This search goes through 15 point defects in crystals that contain gallium for a substitution energy of 1.766 eV, within 0.200 eV. MACE-MPA-0+D3(BJ) calculations in MACE treat one candidate at a time. Known values of the change in volume per atom, from earlier calculations:

| candidate | crystal structure | defect | change in volume (%) |
|---|---|---|---|
| Ga6AsN5 | P31m | Si-doped, cell of 36 atoms | -0.87 |
| GaIn3S4 | P3m1 | Sn-doped, cell of 32 atoms | -0.01 |
| K2NaGaAs2 | C2/c | Ti-doped, cell of 24 atoms | -1.03 |
| YGaO3 | Pnma | Al-doped, cell of 40 atoms | -0.92 |
| GaInSe2 | P-6m2 | Al-doped, cell of 32 atoms | 0.11 |
| Ca2Ga2O5 | Ima2 | P-doped, cell of 36 atoms | 6.57 |
| Ga2In2TeSe3 | P3m1 | Si-doped, cell of 32 atoms | -0.56 |
| Ga2InN3 | R3 | As-doped, cell of 24 atoms | 6.49 |
| GaSe | P-6m2 | Cu-doped, cell of 32 atoms | 0.03 |
| ScAlGaN3 | P3m1 | Si-doped, cell of 36 atoms | -1.48 |
| GaBP2 | P3m1 | Mg-doped, cell of 36 atoms | -0.01 |
| Ga4SeS3 | P3m1 | Cl-doped, cell of 32 atoms | -1.08 |
| Ga2CdSe4 | I-4 | Bi-doped, cell of 35 atoms | 1.37 |
| Al2GaN3 | I4/mmm | C-doped, cell of 30 atoms | 1.28 |
| GaInO3 | R32 | Si-doped, cell of 40 atoms | -1.21 |

In earlier results for point defects in crystals that contain gallium, change in volume per atom and substitution energy mostly rise together. A candidate with a larger change in volume per atom is therefore expected to have a higher substitution energy. C-doped Al2GaN3 comes first. Its substitution energy is 2.846 eV. That is too high, so the next candidate has a smaller change in volume per atom: Cu-doped GaSe, at 0.03 %. It gives 1.615 eV. The result lies within the tolerance, so this is the crystal being sought.